Tuning the band gap of Se (P3_121) through the shear strain between [0001] and [11-20]

The aim is to find the shear strain between [0001] and [11-20] at which the band gap of Se (P3_121) reaches 0.41 eV within 0.01 eV. Each run uses PBE+D3(BJ) in VASP. Only the settings 0, +1.2, +2.4 and +3.6 % are available for calculation.

The search starts at 0 %, which gives 0.44 eV. A value that is too high at the end of the range leaves only one direction open. This was the case for the first run. The next run used +2.4 %. The calculation gave 0.38 eV.

A straight line through the last two runs reaches the target at about +1.2 %. The nearest available setting is +1.2 %, which gives 0.41 eV. This is within the tolerance. The search is complete.